The aim is to find the share of Fe replaced by Co at which the lattice parameter a of Ti2GaFe3 (P6_3/mmc) reaches 4.881 Å, within 0.002 Å. Calculations with SevenNet-0 in SevenNet 0.13.0 are used to answer this. Calculations are available only at the settings 0, 16.7, 66.7, 83.3 and 100 %.

The search begins at 83.3 %, where the result is 4.868 Å. The value is below the target, and one result alone does not indicate the direction to go. A second run at 16.7 % gives 4.852 Å.

The last step went in the wrong direction, so the next run is made on the other side, at 100 %. It gives 4.881 Å. The result falls within the tolerance, which ends the search after three runs.